Calculations with LDA in CP2K 2026.2 are used to find at which pressure the lattice parameter a of BiSb3Te3Se3 (R3m) comes to 4.14 Å, within 0.01 Å. Runs could be performed at 0, 1.5, 3, 4.5 and 6 GPa and at no other settings.

The first run, at 0 GPa, gives 4.16 Å. The value so far was too high. Since pressure usually shortens the lattice parameters, the next run moved to 1.5 GPa, which gave 4.13 Å. The result falls within the tolerance, which concluded the search.